We ask at which thickness of a film with (110) faces the density of states near the Fermi level of Hf2Au (I4/mmm) reaches 1.54 states/eV per atom, within 0.02 states/eV per atom. We answer this with PBE calculations in SIESTA 5.4.2. Before computing these properties, we relaxed each structure with PBEsol. Calculations are available only at 4.5, 6.8, 9.1 and 11.3 Å.

The initial setting is 11.3 Å. It yields 1.05 states/eV per atom. The opening run, at an extreme setting, returns too low a value. This leaves settings on one side only. With 9.1 Å, the result is 1.28 states/eV per atom. The previous step helped but did not reach the target. We extend to 6.8 Å, which gives 1.45 states/eV per atom. The change moved toward the target but fell short. The next run goes further, to 4.5 Å. This yields 1.53 states/eV per atom. The target, 1.54 states/eV per atom, is thus met within the tolerance. In total the search took four runs.